How I picked one of the crystals of space group Pmm2 that contain phosphorus for its lattice parameter a

I wanted to find, among 8 crystals of space group Pmm2 that contain phosphorus, one with a lattice parameter a of 3.91 Å give or take 0.01 Å. Each candidate was calculated in turn with PW91 in GPAW 26.7.0. These are the candidates and their mean atomic mass, which I already had.

| candidate | mean atomic mass (u) |
|---|---|
| AlGa3P4 | 45 |
| InBAsP | 58 |
| Al2AsP | 40 |
| AlGaSbP | 62 |
| GaInAsP | 73 |
| AlInAsP | 62 |
| BaPbPI | 126 |
| GaIn3AsP3 | 73 |

Among crystals of space group Pmm2 that contain phosphorus, a higher mean atomic mass has mostly gone with a larger lattice parameter a in earlier results. I relied on that when picking candidates.

First I calculated GaIn3AsP3 and got 4.16 Å. With the value too high, the next candidate is AlGa3P4, with a lower mean atomic mass (45 u). It yields 3.91 Å. So this is the crystal I was looking for.